The question is at which pressure the bulk modulus of PbSe (rock salt) reaches 72.9 GPa, within 2.0 GPa. We answer it with PBEsol calculations in Quantum ESPRESSO. The runs can only be carried out at the following settings: 0, 2, 4, 6 and 8 GPa.

The starting point is 2 GPa, with a result of 62.5 GPa.
The result lies below the target. Since one run gives no direction, we probe at 6 GPa and get 80.0 GPa.
Drawing a straight line through the last two results, we expect the target near 4.4 GPa. The closest setting we can use is 4 GPa. It gives 71.5 GPa.
With this, the target of 72.9 GPa is met within the tolerance, and the search stops.